The question is at which biaxial strain in the (110) plane the electronic permittivity of Hg2IBr (I4mm) reaches 7.56, within 0.03. Calculations with PBEsol in VASP answer it. The available settings are limited to 0, +1, +2 and +3 %.

At 0 %, the first run gives 7.92. With the starting setting at the edge of what is available and its result above the target, the search can only proceed in one direction. It moves to +1 %, where the calculation returns 7.74. A linear estimate from the last two runs puts the target near +2.0 %. The closest setting that can be used is +2 %. The run there gives 7.56. That meets the target of 7.56. No further runs are needed.